Using TASK in VASP, candidates from 11 crystals that contain oxygen are calculated one after another until one has an onset of strong absorption of 0.911 eV, within 0.200 eV. The structures used here were relaxed with r2SCAN in advance.

Known band gap of the candidates, from earlier calculations, is listed below.

```
candidate         structure  band gap (eV)
La2AlGaO6               R-3           5.57
PbTiO3     cubic perovskite           2.41
Ba2HfTiO6            P4/mmm           2.69
La2ScAlO6               R-3           5.56
ZrSnPb2O6            P4/mmm           3.73
Mn3MoO6                 R-3           0.54
Mn3WO6                  R-3           1.63
LaAlO3                 R-3c           5.21
Ba2ZrHfO6            P4/mmm           4.55
La2AlInO6               R-3           5.76
TiO2                   Pbca           3.16
```

Among crystals that contain oxygen, a larger band gap has mostly gone with a higher onset of strong absorption in earlier results, and the choice follows this. The first candidate is La2AlGaO6. Its onset of strong absorption comes out at 5.999 eV. The result exceeds the target, so the search moves to a smaller band gap: Mn3MoO6 (0.54 eV) yields 0.835 eV. The match to 0.911 eV identifies this crystal as the one sought. Two runs were made in all.